### Work function among films that contain carbon

The task is to find, among 13 films that contain carbon, one with a work function of 3.0 eV, within 0.1 eV. Candidates are calculated one by one with PBE in VASP. The mean nearest-neighbour distance of every candidate has been calculated before. These values appear in the table.

```
candidate,crystal structure,film,mean nearest-neighbour distance (Å)
ZrHfC2(110),P4/mmm,4.7 Å,2.21
TaNbC2(10-10),R-3m,4.6 Å,2.06
La2GeC3(001),–,"13 Å, Ge at the surface",1.93
TaNbC(11-20),P3m1,4.7 Å,2.11
Nb2CN(11-20),P3m1,4.9 Å,2.01
HfTiCN(110),P4/mmm,6.7 Å,2.17
Si5SnC2(010),Cm,5.4 Å,2.02
MoSiC2(11-20),R3m,4.7 Å,1.88
Re2C(10-10),P6_3/mmc,7.4 Å,2.11
HfTiC2(10-10),R-3m,4.6 Å,2.07
Zr2HfCN2(010),Immm,9.2 Å,2.21
HfC(110),zinc blende,5.4 Å,2.12
Hf3V2W5C5(11-20),–,"8 Å, V at the surface",2.09
```

For films that contain carbon, mean nearest-neighbour distance and work function mostly move in opposite directions in earlier results. A larger mean nearest-neighbour distance thus points to a smaller work function. This rule is limited to films that contain carbon.

Hf3V2W5C5(11-20) is calculated first and gives 3.8 eV. Since the result is too high, the next choice is HfTiCN(110), with a larger mean nearest-neighbour distance of 2.17 Å. The calculation gives 3.1 eV. The result matches the target within the tolerance. The search ends with this crystal after two runs.